Using PBE in VASP, candidates from 13 crystals of space group I4mm that contain gold are calculated in turn to find a formation energy of -0.33 eV/atom, within 0.02 eV/atom. Earlier calculations give the volume per atom of every candidate:

```
candidate	volume per atom (Å³)
CuAgAu	15.94
Cu2AuPdSn2	17.93
Cu2AgAuSn2	18.89
Fe2Co2Au3	14.38
La5Mn4Al15Au	20.81
Dy9Mn7Au14	21.23
Au6Pt6W3Mo	16.54
La5Al15Fe4Au	20.08
InAuSn	23.80
LaAl3Au	21.05
NiCu2AuSn2	17.02
Au6Pt6WMo3	16.71
InCu2AuSn2	20.29
```

The choice follows earlier results for crystals of space group I4mm that contain gold: those with a larger volume per atom mostly have a lower formation energy.

InCu2AuSn2 is calculated first and gives 0.00 eV/atom.

The value lies above the target. A larger volume per atom is called for, and Dy9Mn7Au14, at 21.23 Å³, gives -0.32 eV/atom.

Found after two runs: this crystal is within the tolerance of the target value.